Search over biaxial strain in the (001) plane for a target volume per atom in TiMo (Cmmm)

Goal: find the biaxial strain in the (001) plane at which TiMo (Cmmm) has a volume per atom of 15.87 Å³ within 0.01 Å³, using PBE calculations in Quantum ESPRESSO 7.5. Runs are possible only at -1, -0.5, 0, +0.5 and +1 %.

Starting at 0 % yields 15.94 Å³. Next is −0.5 %, chosen because stretching a crystal usually gives it more volume and the value so far is too high. It gives 15.87 Å³. This falls within the tolerance, so the search for 15.87 Å³ ends with two runs.